At which share of Sb replaced by Sn does the lattice parameter a of GaInSb2 (P3m1) come to 4.5327 Å, within a tolerance of 0.0030 Å? To answer this, a series of PBE calculations was run in VASP. Calculations are available only at 0, 5.56, 12.5 and 25 %, so the answer can be given only in terms of these settings.

The search begins at 25 %, where the calculation yields 4.4758 Å. The opening run used a setting at the limit of the range, and its value turned out to be too low. This left only one side of the range open, so the search moved on to 12.5 %, where the value was 4.4974 Å.

Continuing in the same direction, since the last step did not go far enough, the next run at 0 % gives 4.5329 Å. This lies within the tolerance of the target, and the search therefore ends here. Interpolation between the calculated points places the setting for exactly 4.5327 Å at about 0.07 %.